## A search for a target minimum direct gap of BiTeCl (P6_3mc) by adjusting the strain along [0001] under uniaxial stress

Calculations with r2SCAN+D3(BJ) in the unnamed plane-wave code are used to find the strain along [0001] under uniaxial stress at which BiTeCl (P6_3mc) has a minimum direct gap of 1.63 eV, to within 0.01 eV. The choice is limited to -0.75, 0, +0.75 and +1.5 %, because runs were possible only at these settings.

The first run, at 0 %, gives 1.56 eV. The value is too low. Since a single run does not show the direction, a second run follows at +1.5 %, giving 1.64 eV.

This meets the target within the tolerance, which ended the search. An interpolation between the runs gives about +1.312 % as the setting for exactly 1.63 eV.